# On the strain along [001] under uniaxial stress required for a given transverse strain of HfTiV2N4 (Pmm2)

This section seeks the strain along [001] under uniaxial stress that brings the transverse strain of HfTiV2N4 (Pmm2) to -0.18 % within 0.04 %, using a series of PET-OMat-S calculations in UPET 0.3.1. The set of settings at which calculations were possible is limited to -1.6, -0.8, +0.8 and +1.6 %.

At -1.6 %, the initial run yields 0.39 %. The value obtained so far is too high. Since a crystal that is stretched in one direction usually shrinks across it, the next run uses -0.8 %, which gives 0.18 %. A linear estimate from the last two runs places the target near +0.57 %. The closest setting that can be used is +0.8 %, and there the value is -0.20 %. The target is thus reached within the tolerance, and the search ends here.